The aim is to identify, among 12 crystals that contain tantalum, one with a maximum zone-centre phonon frequency without LO shift of 611 cm⁻¹ (within 20 cm⁻¹), calculating candidates one after another with PET-OMat-S in UPET. The mean nearest-neighbour distance of each candidate, known from earlier calculations, is listed in the following table.

```
candidate   structure  mean nearest-neighbour distance (Å)
TiTa3O8          P2/m                                 2.01
Ti2TaVSi4        Pmmm                                 2.55
Ta2NbN3        Pmc2_1                                 2.09
TaCo2Ir        P4/mmm                                 2.64
Ta3NbN4          Imm2                                 2.21
Ta3Si5Ge           Cm                                 2.69
TiTa2AlCo8       P3m1                                 2.46
TaWSi2Ge2          C2                                 2.58
TaW5Mo2        I4/mmm                                 2.77
LaTaZn2N4       I-4m2                                 2.18
LiScTa       P6_3/mmc                                 2.73
Ti2TaNbW4        P2/m                                 2.75
```

Since, for crystals that contain tantalum, a larger mean nearest-neighbour distance has mostly been found together with a lower maximum zone-centre phonon frequency without LO shift, this trend served as a guide for the choice. First in line is LiScTa, yielding 424 cm⁻¹. Since the value is below the target, the next choice is TiTa2AlCo8, whose mean nearest-neighbour distance is smaller at 2.46 Å. The result is 373 cm⁻¹. Contrary to the rule of thumb, the value for TiTa2AlCo8 lies further from the target, which indicates that the mean nearest-neighbour distance alone does not decide the outcome. Since the value falls short, a candidate with a smaller mean nearest-neighbour distance comes next. That is Ta2NbN3 (2.09 Å), which gives 666 cm⁻¹. Joining the last two results by a straight line gives an estimated mean nearest-neighbour distance of about 2.16 Å, and LaTaZn2N4, with 2.18 Å, is the closest candidate left. Its result is 623 cm⁻¹. This crystal is therefore the one sought, and the search ends here.